The task is to find the biaxial strain in the (001) plane at which the mean nearest-neighbour distance of ZrV2 (cubic Laves) reaches 2.64 Å, within 0.01 Å. AM05 calculations in SIESTA 5.4.2 provide the answer. We can run calculations only at -3.6, -2.4, -1.2 and 0 %.

A first calculation at 0 % returns 2.72 Å. The current result is too high, and stretching a crystal usually moves its atoms apart. The search therefore tries -2.4 % next and obtains 2.66 Å.

A linear estimate from the last two results points to roughly -3.2 %, so the next run goes to -3.6 %, the closest available setting, and returns 2.63 Å. The result lies within the tolerance, which ends the search after three runs.